Among 15 crystals that contain palladium, a crystal with a mean nearest-neighbour distance of 2.46 Å within 0.02 Å is sought. The candidates are calculated one after another with PBEsol in GPAW.

The following table gives the mean atomic mass of every candidate, which is known in advance.

```json
[
  {"candidate": "Pd4GeSn", "structure": "P-6m2", "mean atomic mass (u)": 102.8},
  {"candidate": "Pd2Pt2SiGe3", "structure": "Pm", "mean atomic mass (u)": 106.1},
  {"candidate": "PdSbS", "structure": "P2_13", "mean atomic mass (u)": 86.7},
  {"candidate": "Au3Pd", "structure": "P-6m2", "mean atomic mass (u)": 174.3},
  {"candidate": "InNiPdSn", "structure": "P3m1", "mean atomic mass (u)": 99.7},
  {"candidate": "CsRbPdBr6", "structure": "F-43m", "mean atomic mass (u)": 89.4},
  {"candidate": "Cu2Pd", "structure": "I4/mmm", "mean atomic mass (u)": 77.8},
  {"candidate": "NiPd7B4", "structure": "Cm", "mean atomic mass (u)": 70.6},
  {"candidate": "Ni3Pd2PtSiGe2", "structure": "Pm", "mean atomic mass (u)": 84.1},
  {"candidate": "ScPd3", "structure": "Cu3Au type", "mean atomic mass (u)": 91.1},
  {"candidate": "PdAsS", "structure": "P2_13", "mean atomic mass (u)": 71.1},
  {"candidate": "ZrHfPdPtSi2", "structure": "Pmc2_1", "mean atomic mass (u)": 104.6},
  {"candidate": "Cu3Pd3Sb2", "structure": "I-4m2", "mean atomic mass (u)": 94.2},
  {"candidate": "NbPd2", "structure": "Immm", "mean atomic mass (u)": 101.9},
  {"candidate": "Cu3Pd", "structure": "P4/mmm", "mean atomic mass (u)": 74.3}
]
```

Earlier results indicate that, within crystals that contain palladium, the mean nearest-neighbour distance mostly rises with the mean atomic mass: those with a higher mean atomic mass have a larger mean nearest-neighbour distance. The search was directed on this basis.

Calculation of Au3Pd as the first candidate yields 2.83 Å. The value is too high, and Pd2Pt2SiGe3, having a lower mean atomic mass of 106.1 u, is therefore examined. It gives 2.46 Å. The target of 2.46 Å is reached within the tolerance, and the search was completed after two runs with this crystal.